For ZnS (wurtzite), the pressure giving a linear thermal expansion coefficient at 300 K of 3.9 ×10⁻⁶/K, to within 0.3 ×10⁻⁶/K, was sought through a series of calculations with PET-OMAD-S in UPET. The runs were restricted to the following settings: 0, 2.5, 5 and 7.5 GPa.

A first calculation at 7.5 GPa yielded 3.2 ×10⁻⁶/K.

The first run, at an extreme setting, had fallen short of the target. With only one direction open, 5 GPa came next. Its result was 4.0 ×10⁻⁶/K.

This met the tolerance, and the search stopped after two runs.